The lattice thermal conductivity at 300 K of CdBr2 (R-3m) is to be brought to 2.27 W/(m K), within 0.06 W/(m K), by choice of the pressure. Runs at several settings are calculated with PBE+D3(BJ) in VASP 6.6.1. Only the settings 0, 1, 2 and 4 GPa can be used for the runs.

The search is started at 0 GPa, where 1.60 W/(m K) results. Too low a value was returned by the first run, made at an extreme setting. This left settings on a single side, of which 1 GPa was taken next. It gave 1.95 W/(m K). About 1.9 GPa is obtained as a linear estimate from the last two runs. 2 GPa is the nearest setting available, and 2.26 W/(m K) is found there. The target of 2.27 W/(m K) is reached within the tolerance. No further settings were tried.